**Which pressure brings W4Si7Ge (Amm2) to the target lattice parameter a?**

This part looks for the pressure that gives W4Si7Ge (Amm2) a lattice parameter a of 9.069 Å, within 0.005 Å. All runs use r2SCAN in the unnamed plane-wave code. The workflow supports runs at 0, 2, 4 and 8 GPa and at no other settings.

To begin with, we calculate at 0 GPa and get 9.128 Å. So far the result is too high. We know that pressure usually shortens the lattice parameters, and that points the search toward 2 GPa. The run with 2 GPa gave 9.099 Å. Drawing a straight line through the last two results puts the target at about 4.1 GPa. We run at 4 GPa, the closest setting available, and get 9.072 Å. This meets the target of 9.069 Å within the tolerance, so no further runs are needed.